Steering the density of AlCuAgPt (Pmmm) with the biaxial strain in the (001) plane

Which biaxial strain in the (001) plane puts the density of AlCuAgPt (Pmmm) at 11.21 g/cm³, allowing 0.01 g/cm³ either way? Runs with PET-MAD-S 1.6 in UPET 0.3.1 provide the answer. Runs were possible at a fixed set of values, namely -1.6, -0.8, 0, +0.8 and +1.6 %.

At -1.6 %, the first calculation yields 11.49 g/cm³.

So far the value is too high. Physics tells us that stretching a crystal usually lowers its density. That points the search toward 0 %. The run there gives 11.32 g/cm³.

Following a straight line through the last two points leads to about +1.04 %. The nearest setting on offer is +0.8 %, and it yields 11.24 g/cm³.

The value moved toward the target but did not reach it. The next run, at +1.6 %, goes further. It gives 11.17 g/cm³.

Here the search comes up empty. The target of 11.21 g/cm³ falls between the results of the neighbouring settings +0.8 % and +1.6 %. Neither one is close enough. +0.8 % comes nearest, with 11.24 g/cm³. Interpolating in a straight line suggests the target would be reached at about +1.14 %.